Solution: picking one of the crystals that contain ruthenium with a set mean nearest-neighbour distance

Sought is a crystal among 11 crystals that contain ruthenium whose mean nearest-neighbour distance lies within 0.020 Å of 2.173 Å. Calculations use MACE-MPA-0 in MACE 0.3.16, one candidate after another.

The mean atomic mass of each candidate is already known:

| candidate | structure | mean atomic mass (u) |
|---|---|---|
| V7Ru | I4/mmm | 57.21 |
| Ba2SrRu3O9 | P4/mmm | 53.97 |
| Al5Ni3CuRu | P4mm | 47.56 |
| CaLaRu2O6 | Fm-3m | 47.71 |
| Ba2RuO4 | I4/mmm | 62.82 |
| Ba3NaRu2O9 | P6_3/mmc | 52.07 |
| KLaTiRuO6 | P4/mmm | 42.29 |
| CaTiRu2O6 | R32 | 38.61 |
| Ti5Ru3 | P4/mmm | 67.82 |
| La2FeRuSi2 | P-4m2 | 81.82 |
| Pt2Ru2Si3Ge | Pm | 93.65 |

Among crystals that contain ruthenium, a higher mean atomic mass has mostly gone with a larger mean nearest-neighbour distance in earlier results, so the search uses this as a guide.

For La2FeRuSi2, the first candidate, the calculation gives 2.621 Å. Since the value is too high, the search moves to a lower mean atomic mass. The choice is CaLaRu2O6 (47.71 u), which gives 2.147 Å. Since the value is too low, the search moves to a higher mean atomic mass. The choice is Ba3NaRu2O9 (52.07 u), which gives 2.160 Å. That matches the target of 2.173 Å, and the search stops after three runs.